The aim of this search is to find which of 11 crystals of space group P-6m2 that contain selenium has a formation energy of -0.1851 eV/atom, within 0.0200 eV/atom. The formation energy is calculated for one candidate at a time with rVV10 in VASP. The known values of mean atomic mass for the candidates are collected in the table below.

```
candidate   mean atomic mass (u)
WMo3Se8                       92
MgGeSe2                       64
NbFeSe2S2                     62
NbSbSe4                       88
GePbSe2                      109
TaMnTe2Se2                   108
TiMo3Se8                      81
CdGeSe2                       86
NbWSe4                        99
ZrMoSe4                       84
TaNiTe2Se2                   109
```

Earlier results for crystals of space group P-6m2 that contain selenium show that those with a higher mean atomic mass mostly have a higher formation energy, and this guides the choice of candidates. The first candidate is NbSbSe4, whose formation energy comes out as -0.3206 eV/atom. Because the result is too low, a candidate with a higher mean atomic mass followed, namely NbWSe4 with 99 u. The calculated value is -0.6088 eV/atom. The outcome for NbWSe4 departs from the rule of thumb, as it moved away from the target. This shows that mean atomic mass alone does not decide the matter. The search goes on. As the value is too low, the search moved to a higher mean atomic mass, taking GePbSe2 (109 u). The outcome was -0.1848 eV/atom. This crystal meets the requirement, and the search is accordingly closed.